Problem: at which biaxial strain in the (0001) plane does the minimum direct gap of GaIn3Se2S2 (P3m1) reach 1.31 eV, to within 0.03 eV? We answer this with PBE+D3(BJ) calculations in GPAW. Keep in mind that calculations are available only at -3.6, -2.4, -1.2 and 0 %, so the answer has to be one of these settings.

The calculation at -1.2 % comes out at 0.89 eV. The value is below the target. With only one point we cannot yet tell the direction, so we try 0 %, which gives 0.67 eV.

The linear estimate through the last two runs is about -3.5 %. At -3.6 %, the nearest setting available, the result is 1.33 eV. This meets the target of 1.31 eV within the tolerance, so no further runs are needed.

To close, the table shows all runs in the order in which they were made.

```
strain (%)  minimum direct gap (eV)
-1.2                           0.89
0                              0.67
-3.6                           1.33
```